Which of 8 crystals of space group P4/mmm that contain fluorine has a minimum direct gap of 4.581 eV, within 0.100 eV? The minimum direct gap is calculated with r2SCAN+D3(BJ) in VASP, one candidate at a time.

Earlier calculations provide the mean nearest-neighbour distance for every candidate, as listed in the table.

```
candidate   mean nearest-neighbour distance (Å)
Na4SrTe2F2                               2.6109
K2CdI2F2                                 2.6437
K2CdBr2F2                                2.5744
Cs2CdCl2F2                               2.6314
Na2CdCl2F2                               2.4724
Li2MgCdF6                                2.1313
Li2MgZnF6                                2.0896
Li2MgHgF6                                2.1423
```

Since earlier results for crystals of space group P4/mmm that contain fluorine show that those with a larger mean nearest-neighbour distance mostly have a smaller minimum direct gap, the mean nearest-neighbour distance of each candidate offered a guide to where its minimum direct gap would lie.

Na4SrTe2F2 is calculated first. Its minimum direct gap is 1.071 eV. This is below the target, and Li2MgCdF6 is chosen next for its smaller mean nearest-neighbour distance of 2.1313 Å. It yields 5.814 eV. The result is too high. Turning to a larger mean nearest-neighbour distance, the next candidate is Na2CdCl2F2 (2.4724 Å), which gives 4.629 eV. This crystal is the one that was looked for, and the search ends after three runs.